Identification of a crystal with a prescribed shear modulus among crystals of space group Cm that contain phosphorus

A shear modulus of 40.52 GPa, within 3.00 GPa, is sought among 12 crystals of space group Cm that contain phosphorus. For this purpose, the candidates are calculated individually with UPET at the PET-OMat-S level. The candidates are listed below together with their volume per atom, taken from earlier calculations.

| candidate | volume per atom (Å³) |
|---|---|
| GaIn2AsP2 | 25.559 |
| Ta2NbPO10 | 11.919 |
| B4PN3 | 7.299 |
| In4SbPN2 | 22.854 |
| Al4InAs2P3 | 22.829 |
| Ga4SbAs2P | 24.531 |
| Ta2Nb2Sb3As4P | 19.864 |
| In5As3P2 | 28.325 |
| InB4P5 | 13.886 |
| Ta4Nb4P3C5 | 13.508 |
| Hf5P2CN2 | 14.451 |
| AlInB4P3N3 | 11.254 |

Among crystals of space group Cm that contain phosphorus, earlier results indicate that the shear modulus is mostly lower where the volume per atom is larger. This trend was used in selecting candidates.

The calculation for AlInB4P3N3, chosen as the first candidate, gives 93.61 GPa.

Since the value is too high, the search moves to a larger volume per atom. For Ta2Nb2Sb3As4P, with 19.864 Å³, 70.04 GPa is obtained.

As the value exceeds the target, a candidate with a larger volume per atom is chosen, namely In4SbPN2 (22.854 Å³), which yields 23.24 GPa.

A straight line through the last two results places the target at a volume per atom of about 21.750 Å³. Of the remaining candidates, Al4InAs2P3 (22.829 Å³) comes closest and gives 40.01 GPa.

This is within the tolerance of the target, 40.52 GPa, and this crystal is therefore identified as the one sought. The search ended after four runs.